Selecting from crystals of two elements by Young's modulus

The task is to find, among 8 crystals of two elements, a crystal with a Young's modulus of 158.4 GPa, within 10.0 GPa. Each candidate is calculated in turn with SevenNet-0 in SevenNet 0.13.0.

Earlier calculations give the mean nearest-neighbour distance of each candidate, listed below.

| candidate | structure | mean nearest-neighbour distance (Å) |
|---|---|---|
| SiO2 | C2/m | 1.78 |
| FeRu | R-3m | 2.54 |
| NbN | wurtzite | 1.97 |
| ZnTe | zinc blende | 2.68 |
| MoN | WC type | 2.19 |
| ZrV2 | cubic Laves | 2.75 |
| Nb2C | CdI2 type | 2.20 |
| Mg2Pb | antifluorite | 3.00 |

For crystals of two elements, earlier results suggest a simple guide: a larger mean nearest-neighbour distance usually comes with a lower Young's modulus.

We start with Mg2Pb, whose Young's modulus comes out as 35.8 GPa. The value falls short, so we look for a smaller mean nearest-neighbour distance. FeRu has 2.54 Å and gives 117.8 GPa. A linear estimate from the last two results points to a mean nearest-neighbour distance near 2.31 Å. Among those left, Nb2C is closest with 2.20 Å, and its result is 165.0 GPa. This crystal is the one we were looking for, and the search stops here.